### Finding the biaxial strain in its plane that gives WMoO6 (single layer) a chosen minimum direct gap

The question here is at which biaxial strain in its plane the minimum direct gap of WMoO6 (single layer) reaches 3.681 eV, within 0.020 eV. We answer it with calculations using HSE06 in VASP 6.6.1. Results can be looked up for the settings -0.8, 0, +0.8 and +1.6 %, but not for any intermediate setting.

A first calculation at 0 % yields 3.831 eV.

Too high. Since one point says nothing about the direction, we make a second run at +1.6 %, which gives 4.088 eV.

Drawing a straight line through the last two results, we expect the target at about -0.93 %. The run at -0.8 %, the nearest setting we can use, gives 3.683 eV.

This is within the tolerance, so the search stops here.